## Selecting from crystals that contain germanium a crystal with a chosen effective electron mass

Calculations with r2SCAN+rVV10 in the unnamed code are used to find which of 10 crystals that contain germanium has an effective electron mass of 0.7 mₑ, within 0.1 mₑ. They are made for one candidate at a time.

Previous calculations provide the minimum direct gap for all candidates. They are shown in the table that follows.

| candidate | minimum direct gap (eV) |
|---|---|
| SiGeO4 (P6_3mc) | 5.062 |
| Ba2GeSnF8 (P4mm) | 3.933 |
| GeSnO2 (P4mm) | 2.118 |
| GeBi2Te4 (R-3m) | 0.877 |
| Y2SiGeO7 (Cm) | 5.079 |
| Sc2SiGeO7 (Cm) | 5.223 |
| Cu2GeTeS2 (Imm2) | 0.515 |
| Ge7SnSe8 (Cm) | 1.014 |
| Si3GeO8 (Cmmm) | 4.955 |
| Sr2HfGeO6 (Fm-3m) | 5.382 |

Within crystals that contain germanium, earlier results show a larger minimum direct gap mostly paired with a larger effective electron mass, and this is what guides the choice here.

First we calculate GeBi2Te4, which gives 0.2 mₑ. To bring the value up, we move to a larger minimum direct gap and take Ba2GeSnF8, at 3.933 eV. The calculation gives 0.7 mₑ. This crystal satisfies the search, which ends here after two runs.